This section shows how the biaxial strain in the (100) plane needed for a minimum direct gap of 0.713 eV in GaCuS2 (I-42d) can be found by calculation. We accept a deviation of 0.006 eV and use PBEsol in GPAW. It should be kept in mind that runs are possible at -1.2, 0, +1.2 and +2.4 % and at no other settings.

At -1.2 %, the calculated value is 0.748 eV. Since the first run sat at the edge of the available settings and its value was too high, the remaining settings all lie on one side. Of these, +1.2 % is tried next and gives 0.672 eV. The last two runs define a straight line, which crosses the target at approximately -0.1 %. At the nearest available setting, 0 %, we obtain 0.710 eV. This is within the tolerance of the target, so the search ends here after three runs.